Among 11 crystals that contain iron, a crystal is sought whose maximum instantaneous d-shell moment is 4.775 μB, within 0.100 μB. Each candidate is calculated in turn with PBEsol+DMFT, using w2dynamics 1.1.5 on the bands of Quantum ESPRESSO 7.5. Before these calculations, the structures were relaxed with r2SCAN, which is not the method used here. DMFT describes the paramagnet at 600 K. For each candidate, previous calculations provide the maximum lasting d-shell moment, as shown below.

| candidate | max. lasting moment of a d shell (μB) |
|---|---|
| BiFeO3 (R3m) | 4.7 |
| Ba2Fe2Se2Cl2O (I4/mmm) | 3.9 |
| FeSi2 (P4/mmm) | 0.2 |
| FeNi (P4/mmm) | 2.2 |
| Ba2FePbO6 (Fm-3m) | 3.7 |
| SrLuFe2O5 (P4/mmm) | 4.1 |
| Fe2CoPb (F-43m) | 2.6 |
| FeSi (CsCl type) | 0.1 |
| SrFeO3 (cubic perovskite) | 3.7 |
| Sr2TaFeO6 (P4/mmm) | 4.6 |
| Fe2O3 (R-3c) | 4.7 |

For crystals that contain iron, previous results indicate that the maximum instantaneous d-shell moment is mostly larger where the maximum lasting d-shell moment is larger. Candidates are chosen accordingly.

The search begins with FeSi2. Its maximum instantaneous d-shell moment is calculated as 1.573 μB. The result falls short of the target, so the search turns to a larger maximum lasting d-shell moment. With BiFeO3, whose maximum lasting d-shell moment is 4.7 μB, the value is 4.710 μB. The calculation for BiFeO3 gives 4.710 μB, which meets the target after two runs.